## Screening of crystals that contain boron for a target shear modulus

Calculations with LDA in CP2K are used to find, among 10 crystals that contain boron, one with a shear modulus of 41 GPa within 5 GPa. Each calculation treats a single candidate.

Values of the volume per atom are available for every candidate from prior calculations. They are given in the table.

| candidate | structure | volume per atom (Å³) |
|---|---|---|
| Sc3BBi | Pm-3m | 19.13 |
| LaB6 | Pm-3m | 9.86 |
| Sc3SnB | Pm-3m | 18.84 |
| B3SbAs2 | I-4m2 | 14.59 |
| BN | zinc blende | 5.75 |
| InBP2 | R3m | 17.55 |
| AlB3P2N2 | P-6m2 | 12.76 |
| InBP2 | P-4m2 | 17.25 |
| BPS4 | I-4 | 17.77 |
| VB | rock salt | 9.32 |

For crystals that contain boron, previous calculations indicate that the shear modulus is mostly lower where the volume per atom is larger. The candidates are selected on this basis.

The first candidate is B3SbAs2, whose shear modulus comes out as 117 GPa.

Since the value is too high, the search moves to a larger volume per atom and takes BPS4 (17.77 Å³), which yields 31 GPa.

Joining the two most recent results by a straight line indicates a volume per atom of about 17.40 Å³. Among those left, InBP2 (P-4m2) (17.25 Å³) lies nearest and gives 50 GPa.

The result exceeds the target. The next candidate is therefore InBP2 (R3m), whose volume per atom is larger at 17.55 Å³. Its result is 44 GPa.

The crystal thus meets the target of 41 GPa, and no further candidate is examined.